Candidates from a set of 14 films with (110) faces are calculated one at a time with PET-OMAD-S+D3(BJ) in UPET, until one shows a surface energy of 0.43 J/m² within 0.08 J/m².

We collect the mean nearest-neighbour distance of the candidates, taken from earlier calculations, in the following table.

| candidate | crystal structure | film | mean nearest-neighbour distance (Å) |
|---|---|---|---|
| HfO2(110) | Pca2_1 | 3.6 Å | 1.9686 |
| AlSb(110) | zinc blende | 19.6 Å | 2.6312 |
| MgCdTe2(110) | I-42d | 4.6 Å | 2.7246 |
| AgCl(110) | rock salt | 15.4 Å | 2.6358 |
| BAs(110) | zinc blende | 11.9 Å | 2.0300 |
| CdTe(110) | zinc blende | 9.2 Å | 2.7498 |
| HfC(110) | zinc blende | 7.1 Å | 2.1012 |
| ZnSnAs2(110) | I-42d | 6.2 Å | 2.4669 |
| InAs(110) | zinc blende | 4.3 Å | 2.5928 |
| SnO2(110) | rutile | 13.5 Å | 2.0246 |
| YSc2N3(110) | I4/mmm | 9.3 Å | 2.1963 |
| AlN(110) | zinc blende | 6.2 Å | 1.8214 |
| InN(110) | zinc blende | 7.1 Å | 2.0984 |
| GaAs(110) | Pa-3 | 12.2 Å | 2.4134 |

We rely on earlier results for films with (110) faces, in which a larger mean nearest-neighbour distance mostly accompanies a lower surface energy, to select among the candidates. For GaAs(110), the first candidate, we obtain a surface energy of 1.05 J/m². This is too high, so we turn to a crystal with a larger mean nearest-neighbour distance: AgCl(110), with 2.6358 Å, gives 0.68 J/m². Being above the target, this points to a crystal with a larger mean nearest-neighbour distance, and CdTe(110), at 2.7498 Å, yields 0.47 J/m². This crystal therefore matches the target of 0.43 J/m², and the search stops after three runs.